Tuning the density of AlInAsP (R3m) through the biaxial strain in the (0001) plane

To find the biaxial strain in the (0001) plane at which AlInAsP (R3m) attains a density of 4.460 g/cm³, within 0.005 g/cm³, we performed a series of LDA calculations with CP2K. Since runs are possible only at -1.5, -1, -0.5 and 0 %, the answer is restricted to these values.

We began at 0 %, where the calculation yields 4.362 g/cm³.

It is known that stretching a crystal usually lowers its density. As the current result was too low, this pointed to −1 % as the next setting, and the run there gave 4.425 g/cm³.

The straight line defined by the last two results crosses the target at approximately −1.56 %, so the next run was made at −1.5 %, the nearest available setting. It yields 4.457 g/cm³.

The run at −1.5 % meets the target with a value of 4.457 g/cm³, concluding the search after three runs.